### Selecting from crystals of space group Cm by effective electron mass

The search covers 8 crystals of space group Cm and looks for an effective electron mass of 0.23 mₑ, allowing 0.01 mₑ. Candidates are calculated singly with PW91, using GPAW. These calculations start from structures relaxed in a preceding step with PBE.

Earlier calculations already provide the minimum direct gap for every candidate, and these values are collected in the following table.

```
candidate	minimum direct gap (eV)
ScAl2GaN4	3.2
AlGa2InO6	1.7
Cd2TeS	0.4
Zn2CdHgTe4	0.3
Zn2Al3InO8	2.1
ZnCd3Se4	0.6
GaAlN2	2.8
Al3Ga2InN6	2.0
```

Among crystals of space group Cm, earlier results show that those with a larger minimum direct gap mostly have a larger effective electron mass. This guides the choice of the next candidate.

For ZnCd3Se4, the first crystal calculated, the effective electron mass is 0.06 mₑ. This is too low, so the next candidate should have a larger minimum direct gap. The choice is Zn2Al3InO8, whose minimum direct gap is 2.1 eV, and it gives 0.29 mₑ. A straight line through the last two results puts the target at a minimum direct gap of about 1.7 eV. Of the remaining candidates, AlGa2InO6 comes closest with 1.7 eV, and it gives 0.23 mₑ. Since the result lies within the tolerance around the target of 0.23 mₑ, this crystal is the one sought, and the search is complete.